This section determines the strain along [100] under uniaxial stress at which W2MoO9 (Cmmm) has a density of 5.46 g/cm³, within 0.01 g/cm³, using PET-OMat-S in UPET. At present, runs can be set up at -2, -1, 0, +1 and +2 % only.

At 0 %, the first run gives 5.42 g/cm³.

It is known that stretching a crystal usually lowers its density. As the current value is too low, the next setting is -1 %, and it gives 5.46 g/cm³. That is close enough to 5.46 g/cm³, so the search stops after two runs.